### Locating a wanted band gap among crystals that contain zinc

The task in this entry is to find, among 10 crystals that contain zinc, one whose band gap is 0.6 eV within 0.1 eV. Each candidate is calculated separately with PBE in SIESTA.

For each candidate, the table gives its mean nearest-neighbour distance from earlier calculations.

```
candidate,structure,mean nearest-neighbour distance (Å)
Zn2Cd2Te3Se,R3m,2.6462
Zn3Mo,Cu3Au type,2.7150
ZnBeS2,P3m1,2.1801
Zn2InPO2,I4/mmm,2.2305
CaZn3O4,P3m1,2.0234
MgZnO2,Pm,1.9977
Zn5TeSe3S,Imm2,2.4724
ZnSiO3,R3c,1.8442
ZnHgSeS,P3m1,2.4402
ZnIn2Ge,Cmcm,2.7866
```

The choice is guided by a trend seen earlier for crystals that contain zinc. Where the mean nearest-neighbour distance is larger, the band gap is mostly smaller.

The first candidate is Zn3Mo, and its band gap comes out as 0.0 eV.

The value falls short of the target. Next comes Zn2Cd2Te3Se, with a smaller mean nearest-neighbour distance of 2.6462 Å, and it gives 0.6 eV.

This is the crystal I was looking for.